**Which of the crystals of space group Pnma has the wanted maximum atomic spin moment**

The goal is to find which of 8 crystals of space group Pnma has a maximum atomic spin moment of 3.2 μB, within 0.2 μB. The maximum atomic spin moment is calculated with PBE+U in VASP 6.6.1, one candidate at a time. The table below lists the volume per atom of each candidate. These values come from earlier calculations.

| candidate | volume per atom (Å³) |
|---|---|
| MgNiSiO4 | 10.5 |
| EuMoBC | 15.6 |
| GdIrSn | 22.0 |
| RbFeCu2O3 | 17.3 |
| MnSeO4F | 13.9 |
| LiVBO4 | 9.5 |
| EuInIr | 23.6 |
| CaMnO3 | 10.8 |

Among crystals of space group Pnma, a larger volume per atom mostly goes with a larger maximum atomic spin moment. This is known from earlier results. It helps us choose the next candidate.

The search begins with EuInIr. Its maximum atomic spin moment is 6.7 μB. This result is too high. So the next candidate should have a smaller volume per atom. I chose EuMoBC, with a volume per atom of 15.6 Å³. It gives 6.6 μB. Since the value is too high, the search moves to a smaller volume per atom. The next candidate is LiVBO4, with 9.5 Å³. It gives 1.1 μB. The last two results define a straight line. On this line, the target lies at a volume per atom of about 11.8 Å³. The next candidate is CaMnO3, with 10.8 Å³. It gives 3.2 μB. The result lies within the tolerance. This crystal is the answer, found after four runs.